### Adjusting the biaxial strain in the (0001) plane to obtain a target density for Si6SnPb (R3m)

Calculations with PET-MAD-S 1.6 in UPET were used to establish the biaxial strain in the (0001) plane at which Si6SnPb (R3m) attained a density of 4.38 g/cm³, with a tolerance of 0.01 g/cm³. The grid of settings comprised -1.5, -1, -0.5 and 0 % only.

Starting at 0 %, we obtained 4.28 g/cm³. The run so far had given a value that was too low. The next setting, -0.5 %, was taken on the side indicated because stretching a crystal usually lowers its density. It yielded 4.31 g/cm³. From the last two points, a linear estimate put the target at roughly -1.67 %. The closest setting, -1.5 %, was used next and gave 4.38 g/cm³. The result met the target of 4.38 g/cm³ within the tolerance, so no further runs were made.